Here is how I searched 14 crystals that contain silicon for a transverse speed of sound of 2.17 km/s, within 0.20 km/s. The runs used PET-OMAD-S in UPET, one candidate at a time. Here are the candidates with their known mean atomic masses:

| candidate | structure | mean atomic mass (u) |
|---|---|---|
| LaYRu4Si4 | Cmmm | 74.44 |
| Zr3HfSi3Ge | Pm | 76.13 |
| Ti10SiGe5 | Amm2 | 54.37 |
| SiC | NiAs type | 20.05 |
| SiGe5N8 | R-3m | 35.95 |
| Zr4SiC | Imma | 67.50 |
| ZrHfSi2SeS | Imm2 | 72.82 |
| Si7SnC8 | R3m | 25.71 |
| Si5PbN8 | Pm | 32.83 |
| SrPt2Si | P6_222 | 126.47 |
| Si7Pb | Pm | 50.47 |
| ZrPd2Si2 | I4/mmm | 72.05 |
| TiNbSi3Ge | C2 | 49.61 |
| Zr3Ru2WSi3 | Amm2 | 82.66 |

Among crystals that contain silicon, a higher mean atomic mass mostly goes with a lower transverse speed of sound. That guides the choice here.

The first candidate was ZrHfSi2SeS. Its transverse speed of sound came out at 3.32 km/s. That is too high, so I picked a crystal with a higher mean atomic mass: Zr3Ru2WSi3, at 82.66 u. It gave 3.36 km/s. Zr3Ru2WSi3 went the wrong way, despite the rule of thumb. Mean atomic mass clearly isn't the whole story. The search continued. To lower the result, SrPt2Si is chosen for its higher mean atomic mass of 126.47 u. It gives 2.04 km/s. That matches 2.17 km/s within the tolerance. This is the one. It took three runs.